Screening crystals of space group P-3m1 by maximum zone-centre phonon frequency without LO shift

The target is a maximum zone-centre phonon frequency without LO shift of 158 cm⁻¹, with a tolerance of 20 cm⁻¹, among 13 crystals of space group P-3m1. Each candidate is calculated separately with PET-OMAD-S in UPET 0.3.1. Here is the mean nearest-neighbour distance of each candidate, taken from earlier calculations:

<table>
<tr><th>candidate</th><th>mean nearest-neighbour distance (Å)</th></tr>
<tr><td>ZnAl2</td><td>2.7503</td></tr>
<tr><td>TaMoC2</td><td>2.2148</td></tr>
<tr><td>Zr2TaC2N</td><td>2.2635</td></tr>
<tr><td>CaZn2P2</td><td>2.5043</td></tr>
<tr><td>Al3AsP2</td><td>2.5231</td></tr>
<tr><td>KLiCu2Te2</td><td>2.7813</td></tr>
<tr><td>TiAl2Ru3</td><td>2.5850</td></tr>
<tr><td>ZrTa2C3</td><td>2.2402</td></tr>
<tr><td>La2S3</td><td>2.8547</td></tr>
<tr><td>In3Pd2</td><td>2.7317</td></tr>
<tr><td>Lu2Mg9Sc</td><td>3.1788</td></tr>
<tr><td>Sn3TeSe2</td><td>3.0061</td></tr>
<tr><td>CaCd2As2</td><td>2.7581</td></tr>
</table>

The choice follows a trend seen in earlier results for crystals of space group P-3m1: those with a larger mean nearest-neighbour distance mostly have a lower maximum zone-centre phonon frequency without LO shift. The search begins with La2S3, which gives 234 cm⁻¹. That is too high, so the next pick has a larger mean nearest-neighbour distance: Sn3TeSe2, with 3.0061 Å. It gives 145 cm⁻¹. That matches the target within the tolerance, so the search stops with this crystal.